**Screening films with (010) faces for a wanted electron affinity**

The question is which of 12 films with (010) faces reaches an electron affinity of 4.8 eV, to within 0.1 eV. Each candidate is calculated in turn using RPBE in VASP. The calculations used crystal structures that had been relaxed beforehand with PBE. Earlier calculations give the following values of band gap for the candidates.

```
candidate        crystal structure                    film  band gap (eV)
Ge2BiSbTe5(010)                 Cm                  12.3 Å           0.71
ZnCd2Se2S(010)                  Cm                   8.4 Å           1.70
SiGe2C3(010)                    Cm                   9.6 Å           0.17
TiO2(010)                     Pnma                   9.4 Å           2.95
LiBC5(010)                    Amm2                  11.5 Å           0.31
Si3Ge(010)                  P2_1/m         7.8 Å, H-capped           1.72
Na2Bi2TeS3(010)                 Cm                  10.4 Å           1.01
Pb5SeS4(010)                  C2/m                   8.6 Å           1.41
ZrHfO4(010)                     Pc                   5.3 Å           4.00
AlGaInAs3(010)                Imm2                   8.3 Å           1.13
AlInCu2O4(010)                C2/m                   7.7 Å           0.28
ZnCdHgTe3(010)                   –  9 Å, Te at the surface           1.13
```

The next candidate was chosen using a trend from earlier results for films with (010) faces: a larger band gap mostly goes with a smaller electron affinity. The first calculation, for ZrHfO4(010), gives 3.0 eV. Since the value is too low, the next candidate is LiBC5(010), with a smaller band gap of 0.31 eV. Its result is 4.8 eV. This is within the tolerance, and the search ended after two runs with this crystal.